At which biaxial strain in the (0001) plane does the density of KCrS2 (R-3m) come to 3.318 g/cm³, within 0.008 g/cm³? We answer this with calculations using r2SCAN in VASP. We restrict the calculations to the settings -3.6, -2.4, -1.2 and 0 %, since the setup admits no others.

The first run, at 0 %, gives 3.157 g/cm³.

So far the value is too low. We know that stretching a crystal usually lowers its density. The next run therefore uses -1.2 % and returns 3.210 g/cm³.

From a linear estimate through the last two points, the target lies at about -3.6 %. At the nearest setting, -3.6 %, we find 3.322 g/cm³.

With this result inside the tolerance around the target of 3.318 g/cm³, the search concludes after three runs.